The question addressed is which biaxial strain in the (001) plane gives Cu2SnS3 (Cc) a volume per atom of 20.7 Å³ to within 0.1 Å³. The answer comes from a series of r2SCAN calculations in GPAW. The available settings are -2.4, -1.2, 0, +1.2 and +2.4 %, and runs at any other setting are not possible.

The search begins at +1.2 %, where the calculation gives 20.4 Å³. It is known that stretching a crystal usually gives it more volume. With the value so far too low, the workflow continues on the side this indicates and calculates +2.4 %, which yields 20.7 Å³. The value is close enough to the target, and the workflow ends the search at this point.